Target: a bulk modulus of 436 GPa, within 20 GPa, for one of 13 elemental crystals. Calculations are done one at a time with AM05 in SIESTA 5.4.2.

From previous calculations, the volume per atom of each candidate is listed below.

```
candidate  structure  volume per atom (Å³)
C            diamond                  5.66
Cu               fcc                 11.18
Ti               hcp                 16.86
Li               fcc                 20.13
Na               bcc                 36.67
Nb               bcc                 17.56
W                bcc                 15.72
Sn          P6_3/mmc                 35.65
C           P6_3/mmc                  5.72
Ge           diamond                 23.60
Li               bcc                 20.16
Si              Cmcm                 21.79
Te            P3_221                 33.34
```

Earlier results for elemental crystals show that those with a larger volume per atom mostly have a lower bulk modulus. This guides the choice.

Starting with Si, the bulk modulus comes out at 82 GPa. To bring the value up, C (diamond) is chosen (volume per atom 5.66 Å³, smaller). Result: 436 GPa. This is the crystal that was looked for, so the search stops here.